The aim is to find, among 11 crystals with the rock-salt structure, one with a minimum direct gap of 6.3 eV to within 0.2 eV. I compute the minimum direct gap for one candidate at a time using HSE06@PBE in GPAW. The geometries come from an earlier relaxation with r2SCAN, not from the method used for the properties.

The mean atomic mass is already known for every candidate and is listed below.

```
candidate  mean atomic mass (u)
LiCl                         21
CaSe                         60
NaI                          75
MgO                          20
CsBr                        106
CsCl                         84
LiF                          13
LiI                          67
LiBr                         43
NaF                          21
CaO                          28
```

I guide the selection by a trend seen in earlier results for crystals with the rock-salt structure: a higher mean atomic mass mostly comes with a smaller minimum direct gap. NaF is calculated first and gives 8.7 eV. Too high. A crystal with a higher mean atomic mass comes next, namely CaSe at 60 u, which gives 4.2 eV. The last two results, joined by a straight line, place the target at a mean atomic mass of roughly 42 u. I take LiBr, whose mean atomic mass of 43 u is closest, and obtain 6.2 eV. This crystal matches the target of 6.3 eV within the tolerance, so it is the one I was looking for. The search took three runs.